Question: what biaxial strain in its plane gives Sb2Te2Se (single layer) a band gap of 0.765 eV, within 0.020 eV? Runs at several settings with HSE06 in VASP answer it. All structures used here come from an earlier relaxation with PBE. Possible runs are restricted to the settings 0, +1.2, +2.4 and +4.8 %.

We start at +1.2 % and obtain 0.896 eV. The result lies above the target. To find the direction, a second point is calculated at +2.4 %. It gives 0.775 eV. This is within the tolerance, so the search stops here.